**Determination of the pressure at which Sn9Pb (C2) attains a specified volume per atom**

At which pressure does the volume per atom of Sn9Pb (C2) come to 28.004 Å³, to within 0.100 Å³? This is answered here by PET-OMat-S calculations using UPET. No settings other than 0, 1, 2 and 4 GPa are available for runs.

The search is begun at 0 GPa, where 28.991 Å³ is found. A value that is too high has been obtained up to this point. Given that pressure lowers the volume per atom, the next run is made at 1 GPa. The result is 28.346 Å³. A linear estimate from the last two results places the target near 1.5 GPa. The closest setting available is 2 GPa, which yields 27.780 Å³. Between the neighbouring settings 1 GPa and 2 GPa no further setting is available, and the target of 28.004 Å³ falls between their results. Neither result is within the tolerance. The best approximation is 27.780 Å³, obtained at 2 GPa. By interpolation along a straight line, the target would be reached at about 1.6 GPa.